**Finding the share of Na replaced by Li at which NaH (rock salt) reaches a wanted mean nearest-neighbour distance**

Using the unnamed code with r2SCAN+D3(BJ)-ATM, we search for the share of Na replaced by Li at which the mean nearest-neighbour distance of NaH (rock salt) equals 2.21 Å, allowing 0.02 Å. Runs can be performed at 0, 25, 50, 75 and 100 %, but not at any intermediate setting.

A first run at 25 % gives 2.30 Å.

That is above the target. A second run, at 50 %, gives 2.21 Å and shows the direction. This is within the tolerance, so the search ends here after two runs.